Using Quantum ESPRESSO with r2SCAN, we search for the biaxial strain in the (0001) plane at which SiC (P6_3mc) has an effective hole mass of 0.567 mₑ, to within 0.001 mₑ. We took structures that had already been relaxed with PBE. Runs can be done at 0, +0.5, +1 and +1.5 %, but not at any setting in between or beyond.

Our starting point is +1.5 %, which gives 0.484 mₑ. The first run used the setting at one end of the range, and its value came out too low. That leaves only settings on one side, so the next run uses +0.5 %. It gives 0.569 mₑ. The runs at +0.5 % and +1.5 % fall on either side of the target. A run at +1 %, in between, gives 0.567 mₑ. This result is close enough, so no further runs are needed.